At which pressure does the lattice parameter a of MoSi2 (I4/mmm) come to 3.191 Å, within 0.002 Å? SevenNet-l3i5 calculations in SevenNet were used to find out. Runs were possible only at 0, 1.5, 3 and 6 GPa.

The starting point was 0 GPa. The result was 3.221 Å.

It was known that pressure usually shortens the lattice parameters. As the current value was too high, the search moved to 3 GPa, which gave 3.205 Å.

A straight line through the last two runs reached the target at about 5.6 GPa. The nearest available setting was 6 GPa, which gave 3.190 Å.

That value lay within the tolerance, and the search was closed.